The aim here is to find the pressure at which the change in volume per atom of ZnSe (zinc blende) comes to -0.9 %, within 0.1 %. Each step is a PET-OMat-S calculation run in UPET. Since calculations could be done at 0.5, 1, 1.5 and 2 GPa only, the question must be answered among these values.

The search opens with a run at 1 GPa, which gives -1.7 %.

The value is below the target. With only one point we cannot tell the direction, so we try 1.5 GPa as well, which gives -2.5 %.

A straight line through the last two runs reaches the target at about 0.50 GPa. The nearest available setting is 0.5 GPa, which gives -0.9 %.

The result is therefore acceptable and no further runs are needed.

Here, in the order they were made, are all the runs discussed above.

<table>
<tr><th>pressure (GPa)</th><th>change in volume (%)</th></tr>
<tr><td>1</td><td>-1.7</td></tr>
<tr><td>1.5</td><td>-2.5</td></tr>
<tr><td>0.5</td><td>-0.9</td></tr>
</table>